**Searching crystals that contain iridium for a target density**

Search among 9 crystals that contain iridium for one with a density of 9.06 g/cm³, with a tolerance of 0.40 g/cm³. The density of each candidate is calculated in turn, with PET-MAD-S 1.6 in UPET 0.3.1. For guidance, the table gives the known mean atomic mass of every candidate.

```
candidate      structure  mean atomic mass (u)
CoIr2Si6           P-3m1                  68.0
ZrIr3         Cu3Au type                 167.0
IrMoO5              Amm2                  52.6
Pt3IrMo4            Pmm2                 145.2
IrRu5              P-6m2                 116.3
IrS2                Pa-3                  85.4
TiCo3Ir3Mo         P-4m2                 112.2
TaIr2             P6_422                 188.5
InIrBi      half-Heusler                 172.0
```

Within crystals that contain iridium, earlier results mostly pair a higher mean atomic mass with a higher density. The selection follows this.

A first calculation on TiCo3Ir3Mo returns 14.39 g/cm³.

The result lies above the target, so the search moves to a lower mean atomic mass. IrMoO5, at 52.6 u, gives 6.76 g/cm³.

A linear estimate from the last two results places the target near a mean atomic mass of 70.6 u. The closest remaining candidate is CoIr2Si6 (68.0 u), which gives 7.81 g/cm³.

The two most recent results, joined by a straight line, point to a mean atomic mass of roughly 86.3 u. IrS2, with 85.4 u, is the nearest remaining candidate, and its calculation gave 9.08 g/cm³.

That matches the target within tolerance, and the search ends with this crystal.